The aim is to find, among 10 crystals of space group Pnnm, one with a mean nearest-neighbour distance of 2.86 Å, within 0.02 Å. Candidates are calculated one by one with LDA in CP2K 2026.2. The table lists the known mean atomic mass for each candidate.

| candidate | mean atomic mass (u) |
|---|---|
| GaHO2 | 25.7 |
| InTe | 121.2 |
| InSe | 96.9 |
| FeTe2 | 103.7 |
| CaCl2 | 37.0 |
| NiSb2 | 100.7 |
| Zr2CN | 52.1 |
| FeSe2 | 71.3 |
| FeSb2 | 99.8 |
| InS | 73.4 |

The choice is guided by earlier results for crystals of space group Pnnm: where the mean atomic mass is higher, the mean nearest-neighbour distance is mostly larger as well.

InS comes first. Its mean nearest-neighbour distance is 2.50 Å. Below the target. FeTe2 has a higher mean atomic mass, 103.7 u, and gives 2.52 Å. Since the value is too low, InTe is tried next for its higher mean atomic mass of 121.2 u. It gives 2.85 Å. This crystal meets the target of 2.86 Å, and the search ends after three runs.